Exercise: at which strain along a shortest lattice vector under uniaxial stress does the band gap of ZrHfSiGeTe8 (single layer) reach 0.80 eV, within 0.01 eV? We answer this with calculations using PBE in VASP. Calculations are available only at -1, 0, +1 and +2 %.

First, a run at 0 %. This gives 0.74 eV.

Too low. With one point we cannot tell which way to move. So we try +1 %. The result is 0.80 eV.

The target of 0.80 eV is reached within the tolerance. The search ends after two runs.